The candidates are 13 crystals that contain oxygen. The goal is a band gap of 5.652 eV, within 0.200 eV. Each candidate is calculated separately with HSEsol in VASP 6.6.1. The calculations start from structures that had already been relaxed with PBE. Each candidate's mean atomic mass is available before the search starts. The values are as follows.

| candidate | structure | mean atomic mass (u) |
|---|---|---|
| ZrO2 | Pbca | 41 |
| Ba2TiPbO6 | P4/mmm | 63 |
| SrSnO3 | cubic perovskite | 51 |
| ScAsO4 | I4_1/amd | 31 |
| ZrO2 | rutile | 41 |
| ZrTiSi2O8 | P1 | 27 |
| AlBiO3 | R3c | 57 |
| CaSnO3 | R-3 | 41 |
| GdScO3 | Pnma | 50 |
| NaLiTaNbO6 | C2 | 40 |
| Y3AlO6 | R3 | 39 |
| ZrGeO4 | I-4m2 | 38 |
| Sr2VBiO6 | I4/m | 53 |

In earlier results for crystals that contain oxygen, the mean atomic mass and the band gap mostly move in opposite directions. Candidates with a higher mean atomic mass are therefore expected to have a smaller band gap. This guides the choice.

1. The first calculation is for ZrGeO4. The band gap is 4.444 eV.
2. The target is higher than this result. The next choice is ScAsO4, whose mean atomic mass is lower, at 31 u. It gives 5.516 eV.

This is the crystal the search was looking for. It was found after two runs.